**Search among crystals of space group Amm2 for a target maximum zone-centre phonon frequency without LO shift**

Calculations with PBEsol in the unnamed code were run on 11 crystals of space group Amm2, one at a time, to find one whose maximum zone-centre phonon frequency without LO shift reached 303.67 cm⁻¹ within 20.00 cm⁻¹. The volume per atom of each candidate was already known from earlier calculations:

| candidate | volume per atom (Å³) |
|---|---|
| Al3InSb4 | 30.4 |
| RuWO5 | 12.8 |
| HfTiPb2O6 | 13.3 |
| Zr2TiSn3O9 | 13.7 |
| ZrMo3CN3 | 10.4 |
| AlGa2InAs4 | 24.0 |
| GaIn3BiAs3 | 29.1 |
| Nb6PbO16 | 12.9 |
| AlIn3BiAs3 | 29.0 |
| Hf3Ta5N8 | 10.8 |
| Ta2WMoC4 | 10.8 |

The next candidate was chosen using earlier results for crystals of space group Amm2, in which a larger volume per atom mostly came with a lower maximum zone-centre phonon frequency without LO shift.

Run 1 was on HfTiPb2O6. The maximum zone-centre phonon frequency without LO shift came to 789.50 cm⁻¹. Result too high. Moved to a larger volume per atom with GaIn3BiAs3 (29.1 Å³): 209.42 cm⁻¹. Too low, so a crystal with a smaller volume per atom was taken next: AlGa2InAs4 (volume per atom 24.0 Å³). It gave 348.23 cm⁻¹. Too high, so a crystal with a larger volume per atom was taken next: AlIn3BiAs3 (volume per atom 29.0 Å³). It gave 292.45 cm⁻¹. That matched the target of 303.67 cm⁻¹ within the tolerance, and the search among crystals stopped here.